A search was made for the share of Ga replaced by In that brought the volume per atom of Ga2SbAs (P-4m2) to 29.734 Å³, within 0.300 Å³, using calculations with PBEsol in VASP. No settings other than 0, 25, 50, 75 and 100 % could be used for the runs.

The search began at 100 %, where the result was 31.374 Å³. Because the opening run sat at an extreme of the range and its result exceeded the target, the search continued from the one side left open. Setting 50 % was tried next and yielded 28.389 Å³. A linear estimate from the last two runs placed the target near 73 %. The run was made at the closest available setting, 75 %, and gave 29.817 Å³. As this was within the tolerance, the search stopped at that point.